# On the strain along [0001] under uniaxial stress required for a given transverse strain of Ga4InSbP4 (R3m)

I searched for the strain along [0001] under uniaxial stress that gives Ga4InSbP4 (R3m) a transverse strain of -0.13 %, accepting a deviation of 0.02 %. All runs used PET-OMAD-S with UPET 0.3.1. Please keep in mind that only -1, -0.5, +0.5 and +1 % can be computed. Intermediate settings are not accessible.

At -0.5 %, the calculation gives 0.11 %. Because a crystal that is stretched in one direction usually shrinks across it, and the current value is too high, the appropriate next step is +0.5 %. The run there gives -0.12 %. With the result inside the tolerance, the search stops at this point.